We look for the pressure at which the maximum zone-centre phonon frequency without LO shift of CaTiO3 (cubic perovskite) reaches 619.4 cm⁻¹ within 4.0 cm⁻¹, and answer this with PBEsol calculations in GPAW 26.7.0. Calculations are possible at 0, 1.5, 3 and 6 GPa and at no intermediate or further settings.

Our first run uses 0 GPa and returns 589.8 cm⁻¹. A first result below the target at the outermost setting leaves only one direction open. The search therefore turns to 1.5 GPa and finds 600.3 cm⁻¹. The last two runs, joined by a straight line, point to about 4.2 GPa. At 3 GPa, the nearest available setting, the result is 610.6 cm⁻¹. We move further in the same direction, to 6 GPa, since the last step falls short. This yields 631.4 cm⁻¹. No available setting meets the target. The neighbours 3 GPa and 6 GPa bracket 619.4 cm⁻¹, yet both miss it by more than the tolerance. 3 GPa comes closest, at 610.6 cm⁻¹, and linear interpolation places the target near 4.3 GPa.